In search of the right share of B replaced by C: the lattice parameter c of Nb3B2 (P4/mbm)

At which share of B replaced by C does the lattice parameter c of Nb3B2 (P4/mbm) reach 3.2538 Å, within 0.0030 Å? Calculations with PET-OMAD-S in UPET 0.3.1 are used to answer this question. Within this study, a crystal can be computed at 0, 25, 50, 75 and 100 % only.

The first run, at 0 %, gives 3.2704 Å. With the extreme setting of the first run giving too high a result, every remaining candidate lay on a single side of it. Of these, 25 % was tried next, and the calculation returned 3.2619 Å. A linear estimate from the two most recent results points to roughly 49 %. The closest setting that can be used is 50 %, and it yields 3.2552 Å. The value is acceptably close to 3.2538 Å, and no further runs are required.

Taken together, the runs described above are set out in the table that follows, in chronological order.

```json
[
  {"share replaced (%)": 0, "c (Å)": 3.2704},
  {"share replaced (%)": 25, "c (Å)": 3.2619},
  {"share replaced (%)": 50, "c (Å)": 3.2552}
]
```